# Search for the pressure that gives InSbSe3 (R3m) the wanted lattice parameter c

At which pressure does the lattice parameter c of InSbSe3 (R3m) reach 24.626 Å, within 0.090 Å? This was determined with LDA calculations in CP2K. Runs are restricted to 0, 2, 4 and 8 GPa.

The first run, at 4 GPa, gives 24.887 Å.
The value obtained so far is too high. Since pressure usually shortens the lattice parameters, the next run uses 8 GPa, which gives 24.430 Å.
The settings 4 GPa and 8 GPa are neighbours among those available, and the target of 24.626 Å lies between their results. Neither result is within the tolerance, however. The closer of the two is 8 GPa, with 24.430 Å, and a straight line between the two results reaches 24.626 Å at about 6.3 GPa.